Which biaxial strain in the (100) plane gives WMo3Se3S5 (Cm) the effective hole mass we want?

At which biaxial strain in the (100) plane does the effective hole mass of WMo3Se3S5 (Cm) reach 1.257 mₑ, within 0.009 mₑ? I answer this with GFN1-xTB calculations in tblite. Before these calculations, I relaxed the crystal structures with a different method, PBE+D3(BJ). You can choose among 0, +0.8, +1.6 and +2.4 %, since these are the settings at which runs can be done.

I begin with 0 %, which yields 1.427 mₑ. Too high on the first run, at a setting that cannot be pushed further: so the remaining candidates all lie on one side. The next run uses +0.8 % and gives 1.345 mₑ. According to a linear estimate from the last two runs, about +1.66 % should hit the target. The nearest available choice is +1.6 %. It yields 1.292 mₑ. The linear estimate from the last two runs is about +2.13 %. I use +2.4 %, the nearest available setting, which gives 1.253 mₑ. The result lies within the tolerance, so I am done after four runs.

For reference, I collect every run from the steps above in the following table, in the order in which they were made.

| strain (%) | hole mass (mₑ) |
|---|---|
| 0 | 1.427 |
| 0.8 | 1.345 |
| 1.6 | 1.292 |
| 2.4 | 1.253 |